At which isotropic strain does Al2CdS4 (I-4) reach an energy above the undeformed crystal of 21 meV/atom, within 1 meV/atom? This is determined by calculations with PBEsol in the unnamed code. The data set contains runs at +0.75, +1.5, +2.25 and +3 % and at no other settings.

At +2.25 %, the first calculation yields 12 meV/atom.
Value so far: too low. Physically, the energy rises as the crystal is deformed further. The search therefore moves to +3 %, with the result 21 meV/atom.
This value meets the target within the tolerance, and the search is finished after two runs.